**MgZnCd2Te4 (Cm): in-plane stress against biaxial strain in the (001) plane**

Question: at which biaxial strain in the (001) plane does the in-plane stress of MgZnCd2Te4 (Cm) reach 0.94 GPa, within 0.10 GPa? Calculations with PBE in Quantum ESPRESSO answer it. The only available settings are -2, -1, +1 and +2 %.

The first run, at +1 %, gives 0.49 GPa. More stretching needs more tensile stress. With the current value too low, the next setting is +2 %, which yields 0.95 GPa. This meets the target of 0.94 GPa within tolerance, and no further runs are needed.